I searched for the pressure that gives Cd3Te2Se (I-4m2) a minimum direct gap of 0.547 eV, accepting a deviation of 0.010 eV. All runs used PBEsol with GPAW. Please keep in mind that only 0, 1.5, 3 and 4.5 GPa can be computed. Intermediate settings are not accessible.

At 0 GPa, the calculation gives 0.475 eV. Since the starting point was an extreme setting and the result was too low, the search can only move in one direction. The next candidate is 3 GPa, and it yields 0.609 eV.

Drawing a straight line through the two most recent points puts the target near 1.6 GPa, so the next run is at 1.5 GPa, the closest setting available, and it yields 0.546 eV. That is close enough to the target of 0.547 eV, and the search concludes after three runs.